**Choosing the biaxial strain in the (0001) plane that gives Ti (hcp) a wanted basal-plane Drude plasma energy**

This search concerns Ti (hcp) and its basal-plane Drude plasma energy. The target is 3.73 eV, with a tolerance of 0.02 eV. The setting to vary is the biaxial strain in the (0001) plane, and the runs use r2SCAN in the unnamed plane-wave code. We can run calculations at the following settings only: -1.5, 0, +1.5 and +3 %.

At +1.5 %, the first run gives 3.96 eV. The first value lies above the target. One run cannot tell which way to move. A second run at -1.5 % gives 3.74 eV. That meets the target of 3.73 eV. No further runs are needed.